## Setting the minimum direct gap of Y2SeO2 (P-3m1) by adjusting the strain along [0001] under uniaxial stress

The aim is to find the strain along [0001] under uniaxial stress at which the minimum direct gap of Y2SeO2 (P-3m1) equals 2.297 eV to within 0.010 eV. I use PBEsol calculations carried out with GPAW. Calculations were feasible at -2, -1, 0, +1 and +2 % and at no other setting.

The initial run at 0 % gives a value of 2.363 eV. The value lies above the target. With only one point I cannot tell the direction, so I try +1 % next and obtain 2.294 eV. The run at +1 % gives 2.294 eV and thus meets the target. In total, I needed two runs. I estimate by interpolation between the runs that 2.297 eV exactly is reached at about +0.96 %.